Among 13 crystals of space group Imm2 that contain nickel, we look for one with a bulk modulus of 122.5 GPa ± 4.0 GPa. Candidates are calculated one by one with MACE-MPA-0 in MACE.

Each candidate's volume per atom is already available from earlier calculations, as shown here.

\begin{tabular}{lr}
\hline
candidate & volume per atom (Å³) \\
\hline
NiCuRu & 12.343 \\
CoNi2SiGe5 & 15.331 \\
TiAl2Ni2W & 13.318 \\
NiIrRuSi6 & 14.807 \\
NiPtMo & 14.020 \\
FeNiRuSi6 & 13.749 \\
Al3CoNi & 13.184 \\
Zn2NiTe3 & 27.677 \\
CoNiMoSi6 & 13.707 \\
Co2Ni2RuSi10 & 13.569 \\
CoNi2Si3Ge3 & 14.470 \\
Co2NiCu2 & 11.319 \\
CoNi3Rh & 11.756 \\
\hline
\end{tabular}

In earlier results on crystals of space group Imm2 that contain nickel, the bulk modulus was mostly lower for those with a larger volume per atom. This trend guides the choice.

We begin with CoNi3Rh. Its bulk modulus comes out as 215.9 GPa. The value is too high. Moving to a larger volume per atom, we take CoNi2SiGe5, whose volume per atom is 15.331 Å³, and obtain 125.7 GPa. That matches the target of 122.5 GPa, and the search among the crystals stops here.